We wish to determine the pressure for which ScInN2 (P3m1) has a volume per atom of 13.03 Å³, allowing a tolerance of 0.08 Å³. Each trial is a calculation with PBEsol, carried out in VASP. Only the settings 0, 3, 6, 9 and 12 GPa may be used for runs. Intermediate values are not accessible.

Starting at 0 GPa, we obtain 14.78 Å³. We know from physics that pressure lowers the volume per atom. With the present value too high, the appropriate next setting is 3 GPa, and the calculation there gives 14.47 Å³. We have moved the right way but have not yet gone far enough. A run at 6 GPa gives 14.17 Å³. The last step went in the right direction but not far enough, so we go further, to 12 GPa. This gives 13.05 Å³. The result therefore meets the target within the tolerance. In total, four runs were needed.